### Screening of crystals that contain lithium for a target effective hole mass

Which of 11 crystals that contain lithium has an effective hole mass of 2.710 mₑ within 0.100 mₑ? To answer this, the effective hole mass was calculated candidate by candidate using LDA in VASP. Atomic positions and cell parameters were taken from earlier relaxations with PBE. For each candidate, the minimum direct gap is available from earlier calculations and is given in the following table.

| candidate | minimum direct gap (eV) |
|---|---|
| Na5LiS6 (Amm2) | 1.50 |
| Li2TaAsO6 (R-3) | 3.02 |
| CaLi2Si2O6 (R-3) | 3.45 |
| Li2TaNbO6 (R-3) | 2.85 |
| Li2TaNbS6 (R3) | 0.87 |
| Li2TaNbSe6 (R3) | 0.39 |
| Cs2LiSbBr6 (Amm2) | 0.50 |
| Li2TaPO6 (R-3) | 3.80 |
| Li2MgSi2O6 (R-3) | 3.70 |
| Li2TaSbO6 (R-3) | 3.20 |
| LiGaAsI (R3m) | 0.56 |

The choice of candidates relied on earlier results for crystals that contain lithium, in which the effective hole mass is mostly larger where the minimum direct gap is larger.

1. Starting with Li2TaNbSe6, the effective hole mass comes out as 0.433 mₑ.
2. The value lies below the target. Li2TaSbO6, whose minimum direct gap is larger at 3.20 eV, was calculated next and gives 2.165 mₑ.
3. The result is too low. The next candidate, Li2MgSi2O6, has a larger minimum direct gap (3.70 eV) and gives 2.646 mₑ.

The result matches the target of 2.710 mₑ within the tolerance, so this is the crystal sought.